Target: a strain normal to the plane of -1.328 % for CuPbO2 (P4/nmm), with a tolerance of 0.200 %. The setting to vary is the biaxial strain in the (001) plane, and the calculations use rev-vdW-DF2 in VASP. Only the settings -1.6, -0.8, +0.8 and +1.6 % are available, so the search is limited to these values.

At -1.6 %, the first result is 1.635 %.

So far the result is too high. We know that a crystal that is stretched in a plane usually gets thinner across it, so the next run uses +0.8 %. It gives -0.709 %.

Following a straight line through the two latest results, the target should lie near +1.43 %. The run at +1.6 %, the nearest setting, gives -1.379 %.

That is within the tolerance, and the search ends after three runs.

Below is the full list of runs, kept in the order in which they were done.

| strain (%) | normal strain (%) |
|---|---|
| -1.6 | 1.635 |
| 0.8 | -0.709 |
| 1.6 | -1.379 |